For ZrHf5N6 (C2/m), we look for the biaxial strain in the (001) plane at which the volume per atom equals 11.265 Å³ within 0.020 Å³. Each run uses PBEsol in VASP. The calculations cover only the settings -3, -2, -1 and 0 %.

The first run, at 0 %, gives 11.402 Å³.

The value so far is too high. Since stretching a crystal usually gives it more volume, the next run moves to -1 %, which gives 11.271 Å³. With this value inside the tolerance, the search stops. It takes two runs in all.